The aim is to find which of 9 crystals of space group P-3m1 has a Young's modulus of 256 GPa, to within 9 GPa. The Young's modulus is calculated with PBE in VASP, one candidate at a time.

The following table lists the mean nearest-neighbour distance of the candidates, drawn from calculations carried out earlier.

| candidate | mean nearest-neighbour distance (Å) |
|---|---|
| ScAl2GaO6 | 1.92 |
| CdPb2S3 | 2.89 |
| CdPb2Se3 | 3.00 |
| Nb2Mn | 2.68 |
| BaCd2Sb2 | 3.06 |
| Sc2AlRu3 | 2.66 |
| HfAl2CdO6 | 1.92 |
| CdPb2Te3 | 3.18 |
| Al3Rh2Ru | 2.59 |

The choice is guided by earlier results for crystals of space group P-3m1: within that group, those with a larger mean nearest-neighbour distance mostly show a lower Young's modulus.

Beginning with CdPb2Se3, the result is 53 GPa. Too low, so the search moves to a smaller mean nearest-neighbour distance. ScAl2GaO6, at 1.92 Å, yields 257 GPa. The search therefore ends here, after two runs, with this crystal as the answer.